# Finding the biaxial strain in its plane at which NbWSe2S2 (single layer) has a desired density of states near the Fermi level

This study addressed the biaxial strain in its plane required for a density of states near the Fermi level of 0.660 states/eV per atom in NbWSe2S2 (single layer), within 0.006 states/eV per atom. The density of states near the Fermi level was calculated with PBE using ABINIT 10.8.3. Prior to these calculations, the structures were relaxed with PBEsol. Only the settings -0.75, 0, +0.75 and +1.5 % were available for the calculations.

The first run, at 0 %, gave 0.611 states/eV per atom. The first value was too low. To find the direction of change, a run at +0.75 % was added, yielding 0.574 states/eV per atom. A linear estimate from the last two runs placed the target near -0.99 %. The run at -0.75 %, the closest available setting, yielded 0.663 states/eV per atom. The result was accordingly accepted as matching the target of 0.660 states/eV per atom, and the search was stopped.